The aim of this search is to identify, among 13 crystals of space group P-3m1 that contain selenium, one whose elastic constant C33 equals 107 GPa to within 7 GPa. Each candidate was calculated individually with SevenNet at the SevenNet-0 level. The volume per atom of each candidate, as known from earlier calculations, is listed in the table below.

```
candidate,volume per atom (Å³)
Ca6SeSO4,17.37
KIn2AgSe2,27.32
Hf2SeN2,15.09
Ca3SeO2,17.85
Mg2SnSe3,23.42
Cd2SnSe3,25.10
Sn3TeSe2,29.36
KLiNb2Se4,20.88
AlGaCu2Se4,23.10
ScGaAu2Se4,26.22
CaCu2Se2,19.94
Mg3SeO2,13.03
CdPtSe2,26.87
```

Previous results for crystals of space group P-3m1 that contain selenium show a general tendency for the elastic constant C33 to be lower when the volume per atom is larger, and candidates were chosen with this in mind.

We began with CdPtSe2, obtaining an elastic constant C33 of 14 GPa. The value lies below the target. The next candidate, KLiNb2Se4, has a smaller volume per atom of 20.88 Å³ and yields 106 GPa. Its value matches the target of 107 GPa within the tolerance, so this is the crystal being looked for.